## Crystals that contain gallium: selection by band gap

Sought: a crystal, out of 12 crystals that contain gallium, whose band gap is within 0.10 eV of 1.40 eV. Method: PBE. Program: the unnamed code. One candidate per run.

The candidates and their volume per atom, taken from earlier calculations:

```
candidate,structure,volume per atom (Å³)
GaIn4Bi5,R3m,38.897
AlGaO3,R-3,9.398
Ga2O3,C2/m,10.965
Al5GaAs6,P31m,23.527
GaAlP2,F-43m,20.885
Ca3Al2GaSb,Imm2,27.006
GaInO3,P6_3/mmc,11.973
GaAs,NiAs type,19.799
LuGaO3,R3c,11.673
GaInSiGeO7,P1,11.912
Mn5Al2Ga3,C2/m,13.324
Sc8Al2GaInN12,P-1,10.982
```

In earlier results for crystals that contain gallium, volume per atom and band gap mostly move in opposite directions, with a larger volume per atom corresponding to a smaller band gap. Candidates are chosen accordingly. LuGaO3 is taken first. Result: 3.10 eV. Above target, so the next choice is Al5GaAs6, with a larger volume per atom of 23.527 Å³. It yields 1.35 eV. This meets the target within the tolerance, and the search among the crystals ends here.